The aim of this experiment is to find the pressure at which BaSrHf2O6 (P4/mmm) has a density of 8.097 g/cm³, with a tolerance of 0.020 g/cm³. The runs use PET-OMat-S in UPET. Within this protocol, a run can be made at each of 0, 2.5, 5, 7.5 and 10 GPa, and at no setting outside this list.

The first run, at 0 GPa, gives 7.766 g/cm³.

So far the result is too low. It is known that pressure raises the density. The search therefore continues with 2.5 GPa, and the calculation returns 7.885 g/cm³.

A linear estimate from the last two points puts the target near 7.0 GPa, so the run is made at 7.5 GPa, the closest setting available, and gives 8.105 g/cm³.

This value satisfies the tolerance, so the protocol stops at this point.